The pressure that gives Pt2Si (I4/mmm) a chosen Fermi velocity

Runs with LDA in FLEUR MaX-R8.1 search for the pressure that brings the Fermi velocity of Pt2Si (I4/mmm) to 10.395 ×10⁵ m/s, within 0.008 ×10⁵ m/s. Geometries were taken from r2SCAN relaxations done before these calculations. At 0, 2.5, 5 and 7.5 GPa a run is possible, and at no other setting.

A first calculation at 0 GPa returns 10.419 ×10⁵ m/s. Already at an end of the range, the first run gave a value that is too high. That leaves settings on one side only. Next is 5 GPa, which gives 10.335 ×10⁵ m/s. By a linear estimate, the target lies near 1.4 GPa. The next run uses the nearest setting, 2.5 GPa, and returns 10.377 ×10⁵ m/s. Between 0 GPa and 2.5 GPa, two neighbouring settings, the result passes 10.395 ×10⁵ m/s. Neither is close enough. 2.5 GPa is nearest, with 10.377 ×10⁵ m/s. By a straight line, the target would be reached at about 1.4 GPa.

All runs described above are listed below in the order they were made.

| pressure (GPa) | mean Fermi velocity (×10⁵ m/s) |
|---|---|
| 0 | 10.419 |
| 5 | 10.335 |
| 2.5 | 10.377 |